### Search among crystals of space group Pmm2 that contain palladium for a wanted density of states near the Fermi level

The question was which of 10 crystals of space group Pmm2 that contain palladium would give a density of states near the Fermi level of 0.925 states/eV per atom, with a tolerance of 0.030 states/eV per atom. Candidates were calculated one after the other with PBE in VASP. The volume per atom of each candidate was already known from earlier calculations and is listed below.

| candidate | volume per atom (Å³) |
|---|---|
| MnCoNiPd | 12.82 |
| Ag5PdSn2 | 18.80 |
| CoNi3PdPt3 | 13.42 |
| Fe2Ni2PdPt3 | 13.70 |
| FeCoPd2 | 13.62 |
| Au5PdSn2 | 19.00 |
| MnCoNi3Pd3 | 13.05 |
| Cu5PdSn2 | 14.95 |
| Fe2Ni3Pd2Ru | 12.79 |
| Ag3Pd3Sn2 | 17.73 |

Among crystals of space group Pmm2 that contain palladium, earlier results indicated that the density of states near the Fermi level was mostly lower where the volume per atom was larger. The search was guided by this.

The calculation for the first candidate, MnCoNi3Pd3, gave 1.102 states/eV per atom. That was too high, so a crystal with a larger volume per atom came next: Fe2Ni2PdPt3, whose volume per atom was 13.70 Å³. It gave 0.885 states/eV per atom. A straight line through the last two results put the target at a volume per atom of about 13.58 Å³. Of the candidates left, FeCoPd2 came nearest, at 13.62 Å³, and it gave 0.922 states/eV per atom. With this result close enough to 0.925 states/eV per atom, the search among the crystals was complete.